# A target minimum direct gap among crystals that contain magnesium

Here there are 10 crystals that contain magnesium, and the goal is the one whose minimum direct gap comes to 0.776 eV, within 0.100 eV. Each candidate is calculated separately with WC, using Quantum ESPRESSO. All crystal structures had been relaxed with LDA before these calculations were run.

For every candidate the mean atomic mass is already known, and here it is:

| candidate | structure | mean atomic mass (u) |
|---|---|---|
| MgZn4S5 | R3m | 45 |
| MgH2 | rutile | 9 |
| Mg3Cd4HgSe8 | Pm | 85 |
| MgZnO2 | R-3m | 30 |
| Mg3Cd5O8 | Pm | 48 |
| MgZnO2 | P3m1 | 30 |
| Mg3Zn5O8 | Pm | 33 |
| MgZnO2 | Cm | 30 |
| Mg4Te3Se | P3m1 | 70 |
| MgHgS2 | R3m | 72 |

So, going by earlier results for crystals that contain magnesium, a higher mean atomic mass mostly means a smaller minimum direct gap, and that is how the candidate is chosen.

Beginning with Mg3Zn5O8, we get a minimum direct gap of 1.394 eV. The value lies above the target. A crystal with a higher mean atomic mass should help, so MgZn4S5 (45 u) is next, giving 2.232 eV. Contrary to the rule of thumb, MgZn4S5 ends up further from the target. Clearly more than the mean atomic mass matters, but the search continues. We're above the target, so we pick MgHgS2, whose mean atomic mass of 72 u is higher. That gives 0.681 eV. This is the one we wanted, and the search ends after three runs.